Adjusting biaxial strain in the (001) plane to reach a target band gap in Ga5As4P (I-4)

For Ga5As4P (I-4), the biaxial strain in the (001) plane is varied until the band gap comes to 0.48 eV within 0.01 eV, with each run calculated by WC in GPAW. For now, the runs are limited to the settings -1.5, -0.75, 0, +0.75 and +1.5 %.

A first run at +1.5 % comes out at 0.36 eV. Too low at the extreme setting means the remaining settings are all on one side. The next run uses 0 % and returns 0.58 eV.

Next, +0.75 % is chosen as the setting nearest to +0.68 %, where a straight line through the last two runs meets the target. It gives 0.48 eV. The search is complete after three runs, since the value meets the tolerance.